The task is to find the biaxial strain in the (001) plane that brings the in-plane stress of Mg2ZnCdO4 (P4/mmm) to 6.27 GPa within 0.80 GPa. I use PBEsol in Quantum ESPRESSO 7.5 for each run. Runs are only possible at -3, -1.5, +1.5 and +3 %.

Starting at −3 %, I get −9.87 GPa. +1.5 % is the next setting I try, because the value is too low and more stretching needs more tensile stress. It yields 3.54 GPa. The straight line through the last two runs crosses the target at about +2.4 %. I therefore calculate at +3 %, the nearest setting, which yields 6.40 GPa. With this I have met the target of 6.27 GPa after three runs.